The task was to identify, among 14 crystals of three elements, a crystal with a mean nearest-neighbour distance of 3.1293 Å ± 0.0500 Å. I calculated candidates one by one using PET-MAD-S 1.6+D3(BJ) in UPET.

I list the candidates with their mean atomic mass, which was available before the search.

```
candidate	mean atomic mass (u)
NbS2Cl2 (C2/m)	46
MgAl2C2 (P-3m1)	20
ZrPtS4 (P2/m)	69
CsK2Sb (Heusler)	83
Bi4Sb2Te9 (Cm)	149
ScAl2N3 (P-3m1)	23
Al2SeS (Pmn2_1)	41
GaAlSb2 (P-4m2)	85
CdH2O2 (P-3m1)	29
Cd5TeSe4 (I-4m2)	101
Cs2SnI6 (Fm-3m)	127
CuInS2 (P3m1)	61
ZrHfO4 (P2_1/m)	56
GaInO3 (P6_3/mmc)	47
```

For crystals of three elements, earlier results show that a higher mean atomic mass mostly goes with a larger mean nearest-neighbour distance, and I choose the next candidate on that basis.

I began with GaAlSb2, whose mean nearest-neighbour distance I calculated as 2.6536 Å. To bring the value up, I picked Cd5TeSe4, with a higher mean atomic mass (101 u), and got 2.6638 Å. Since the value falls short of the target, I took Cs2SnI6, whose mean atomic mass is higher at 127 u. The result was 3.1444 Å. This is the crystal the search was meant to find, and no further candidates need checking.